The question here is what strain along [100] under uniaxial stress brings the density of VCrW2N4 (Pmm2) to 11.57 g/cm³, to within 0.01 g/cm³. Calculations with PBE in VASP answer it. Calculations were possible at -1, 0, +1 and +2 %, and at no other settings.

At 0 % the result is 11.63 g/cm³. Stretching a crystal usually lowers its density. Given that the value is too high, +1 % is the sensible next setting, and it gives 11.57 g/cm³. That is within the tolerance, so the search stops here.